The aim is to find, among 11 crystals that contain tellurium, a crystal whose elastic constant C13 is 79.08 GPa, to within 1.00 GPa. Candidates are calculated one after the other using PET-OMat-S in UPET. For each candidate, the volume per atom is known from earlier calculations:

| candidate | volume per atom (Å³) |
|---|---|
| Mn3CoTe4 (P-3m1) | 21.57 |
| CuRuTeSe (R3m) | 18.99 |
| CaMn3Te4 (P-3m1) | 25.83 |
| GeSnTeS (P4/mmm) | 26.92 |
| MgPb2Te2Se (P-3m1) | 30.63 |
| Zn5TeS4 (I-4m2) | 21.92 |
| MgCd3Hg3Te7 (R3m) | 36.35 |
| In3AgAs2Te2 (P-4m2) | 32.24 |
| Cd3Hg3TeS5 (P3m1) | 28.11 |
| Ba2CuTe3 (P-6) | 49.70 |
| Hg4TeSeS2 (P3m1) | 30.36 |

Earlier results for crystals that contain tellurium show that those with a larger volume per atom mostly have a lower elastic constant C13, which helps guide the choice.

The first crystal calculated is GeSnTeS. Its elastic constant C13 is 15.62 GPa. The value falls short, so the search turns to CuRuTeSe, whose volume per atom is smaller at 18.99 Å³. Its result is 79.25 GPa. That matches 79.08 GPa within the tolerance, so this crystal is the one sought, found after two runs.